Locating the share of Sb replaced by As at which InSb (zinc blende) attains a target bulk modulus

Objective: the share of Sb replaced by As at which InSb (zinc blende) has a bulk modulus of 46.01 GPa, to within 0.50 GPa. Method: optB88-vdW as implemented in SIESTA. Calculations are available only at the following settings: 0, 25, 50, 75 and 100 %.

The first setting, 50 %, yields 42.35 GPa. Since the value is too low and its dependence on the setting is unknown, a second point at 25 % is calculated: 38.54 GPa. The linear estimate is 74 %. The nearest setting, 75 %, is calculated next and gives 45.90 GPa. This lies within the tolerance, and the search ends.